Runs with PBEsol in VASP were used to locate the biaxial strain in the (001) plane at which the volume per atom of NbWMoSi6 (Fmm2) equals 14.269 Å³ to within 0.050 Å³. Only -2.4, -1.2, 0, +1.2 and +2.4 % are available as settings for the runs.

At +1.2 %, the first calculation gives 13.961 Å³.

So far the value is too low. The next setting follows from the fact that stretching a crystal usually gives it more volume, which points to +2.4 %. Its result is 14.237 Å³.

This is close enough to 14.269 Å³, and the search ends after two runs.